Screening crystals that contain tantalum for a target formation energy

Using VASP with r2SCAN, the formation energy is calculated for one of 9 crystals that contain tantalum after another, until one comes within 0.0900 eV/atom of −2.0815 eV/atom. From earlier calculations, the candidates have the following values of mean nearest-neighbour distance.

```
candidate      structure  mean nearest-neighbour distance (Å)
Ti2TaNbCu2Ru2       Pmm2                               2.6464
TaRuO4              Pmmm                               1.9789
TaNb3Bi2As2         Pmm2                               2.7084
Ba2TaOsO6         P4/mmm                               2.1630
TaSi2B              P3m1                               2.2790
Ta2W2CN3            Imm2                               2.1964
TaSi3Ge3C           P3m1                               2.2203
TaPO              P2_1/c                               2.1546
HfTaCN               R3m                               2.2295
```

Among crystals that contain tantalum, a larger mean nearest-neighbour distance has mostly gone with a higher formation energy in earlier results. That is a useful guide for picking the next candidate.

The first crystal calculated is HfTaCN. Its formation energy is −1.3057 eV/atom. That is too high, so the next candidate has a smaller mean nearest-neighbour distance: TaPO, with 2.1546 Å. It gives −1.5293 eV/atom. To bring the value down, a crystal with a smaller mean nearest-neighbour distance is needed. TaRuO4, with a mean nearest-neighbour distance of 1.9789 Å, gives −2.1112 eV/atom. So this is the crystal in question, and the search stops after three runs.